We searched among 8 bromine-doped crystals that contain iodine for one with a gap between filled and empty levels of 3.643 eV, within 0.100 eV, calculating the gap between filled and empty levels of one candidate at a time with PBEsol in VASP 6.6.1.

Before the search, we gathered the distance to the site's neighbours of each candidate from earlier calculations:

```
candidate,crystal structure,defect,mean distance to neighbours (Å)
AgI,wurtzite,"Br-doped, cell of 36 atoms",2.702
Sc2PICl2,–,"Br-doped, sheet, cell of 24 atoms",2.786
CuI,zinc blende,"Br-doped, cell of 32 atoms",2.474
KNaI2,R-3m,"Br-doped, cell of 28 atoms",3.218
CrH12IN4Cl2,C2/m,"Br-doped, cell of 40 atoms",2.366
Ba2AgIO6,Fm-3m,"Br-doped, cell of 40 atoms",1.875
KI,CsCl type,"Br-doped, cell of 32 atoms",3.584
LiCu3I4,P-43m,"Br-doped, cell of 32 atoms",2.484
```

For bromine-doped crystals that contain iodine, earlier results indicated that a larger distance to the site's neighbours mostly went with a larger gap between filled and empty levels. We used this to choose among the candidates.

Starting with Br-doped LiCu3I4, we found a gap between filled and empty levels of 1.569 eV. The value lay below the target, so the search moved to a larger distance to the site's neighbours. For Br-doped KNaI2, with 3.218 Å, the calculation gave 3.670 eV. For Br-doped KNaI2, the calculation gave 3.670 eV, which met the target of 3.643 eV.